Calculations with optB88-vdW, run in CP2K, are used here to find which of 15 crystals of three elements has a minimum direct gap of 0.723 eV, within a tolerance of 0.100 eV, testing one candidate at a time.

The mean atomic mass needs no new calculation, since it is known for every candidate. Here it is.

```
candidate         structure  mean atomic mass (u)
ScAgO2                 R-3m                 46.21
CaCN2                  R-3m                 20.03
CaSnO2                 P4mm                 47.70
ZnGeO3                  R-3                 37.20
SrSnO3     cubic perovskite                 50.87
Ta2MoO8                Cmm2                 53.26
WTeSe                P6_3mc                130.14
W2Te3Se                P3m1                138.24
ZnPbS2                P-6m2                 84.17
BaGeCl4              P4/nmm                 58.63
Na3PS4                I-43m                 28.52
GeSnTe2              Pmn2_1                111.63
Bi2TeO2                 R3m                115.51
ZnSnP2                P-4m2                 61.51
W3Te5S                   Cm                135.73
```

Earlier results for crystals of three elements show that those with a higher mean atomic mass mostly have a smaller minimum direct gap. This trend guides the choice among the candidates.

The calculation for BaGeCl4, the first candidate, gives 3.092 eV. This is too high, so the next candidate should have a higher mean atomic mass: W2Te3Se, with 138.24 u. It gives 0.694 eV. The target of 0.723 eV has now been reached closely enough, and this crystal ends the search after two runs.